**Electronic permittivity of MgZnSe2 (P3m1) and the biaxial strain in the (0001) plane required for a given value**

At what biaxial strain in the (0001) plane does the electronic permittivity of MgZnSe2 (P3m1) reach 5.949, within 0.004? Calculations with PBE in VASP are used to answer this. The available runs are limited to the settings 0, +0.8, +1.6 and +2.4 %.

The search begins at 0 %, which gives 5.867. The search began at the end of the range. That first value was too low. So the remaining settings all lie on one side. Next comes +1.6 %, which gives 5.915. Linear estimation from the last two runs suggests +2.73 %. Taking the nearest available setting, +2.4 %, one obtains 5.949. This falls within the tolerance of the target, so the search ends.